The question is which pressure brings the volume per atom of NaZn2 (P6/mmm) to 14.68 Å³, within 0.20 Å³. Each run uses PW91 in SIESTA. Runs can be made at 0, 4, 8 and 16 GPa and at no other settings.

At 0 GPa, the result is 18.57 Å³. It is known that pressure lowers the volume per atom. With the current value too high, the next setting is 4 GPa, giving 17.02 Å³. The last two runs, joined by a straight line, point to about 10.0 GPa. 8 GPa is the closest available and gives 15.92 Å³. A linear estimate from the last two runs puts the target near 12.5 GPa. The closest setting, 16 GPa, yields 14.55 Å³. The result lies within tolerance, and the search is complete after four runs.